For Cr3Ge (Pm-3n), we search for the share of Cr replaced by V at which the distance to the site's neighbours equals 2.631 Å within 0.001 Å. All runs use PBEsol in the unnamed code. Only 0, 4.17, 8.33 and 16.67 % are available as settings for the runs.

A first run at 4.17 % returns 2.642 Å. Since the value is too high and the direction unknown, we add a run at 0 %. It returns 2.631 Å. The search ends at 0 %, where the value of 2.631 Å meets the target, after two runs.